### Which of the films with (001) faces has the wanted electron affinity

The task is to find, among 9 films with (001) faces, a crystal with an electron affinity of 5.356 eV, to within 0.100 eV. Each candidate is calculated separately with PBEsol+D3(BJ) in GPAW 26.7.0. A different method, PBE, was used to relax the structures first. For every candidate, the band gap is already known from earlier calculations. Here they are.

<table>
<tr><th>candidate</th><th>crystal structure</th><th>film</th><th>band gap (eV)</th></tr>
<tr><td>CsI3(001)</td><td>Pnma</td><td>15.7 Å</td><td>1.9</td></tr>
<tr><td>Mg2ZnSnO4(001)</td><td>–</td><td>9 Å, Sn at the surface</td><td>1.8</td></tr>
<tr><td>MgO(001)</td><td>rock salt</td><td>8.5 Å</td><td>3.6</td></tr>
<tr><td>CaO(001)</td><td>rock salt</td><td>19.4 Å</td><td>3.1</td></tr>
<tr><td>MgSiO3(001)</td><td>C2/c</td><td>5.0 Å</td><td>3.1</td></tr>
<tr><td>MgZnO2(001)</td><td>–</td><td>9 Å, Zn at the surface</td><td>1.3</td></tr>
<tr><td>KNaTe(001)</td><td>Pnma</td><td>18.7 Å</td><td>1.8</td></tr>
<tr><td>SnSe2(001)</td><td>Fd-3m</td><td>11.1 Å</td><td>0.2</td></tr>
<tr><td>Sn(001)</td><td>diamond</td><td>10.0 Å, H-capped</td><td>0.4</td></tr>
</table>

A trend from earlier results guides the choice. Among films with (001) faces, those whose band gap is larger mostly have an electron affinity that is smaller.

First in line is MgO(001). The calculated electron affinity is 1.734 eV. The value is below the target. We therefore choose Sn(001), which has a smaller band gap of 0.4 eV, and obtain 4.468 eV. The result falls short of the target. So we look for a smaller band gap and take SnSe2(001), with 0.2 eV. Its result is 5.288 eV. That value is near enough to the target, and we stop here with this crystal.